We now ask at which pressure the lattice parameter a of NbN (NiAs type) reaches 2.9420 Å, to within 0.0030 Å, and we answer this with calculations using vdW-DF-cx in SIESTA. We should keep in mind that runs are possible only at 0, 5, 10, 15 and 20 GPa.

The first run, at 0 GPa, gives 2.9679 Å. To correct a value that is too high, we use the fact that pressure usually shortens the lattice parameters. It points to 10 GPa as the next setting, for which we find 2.9400 Å. Since this is within the tolerance of the target, the search ends at this point.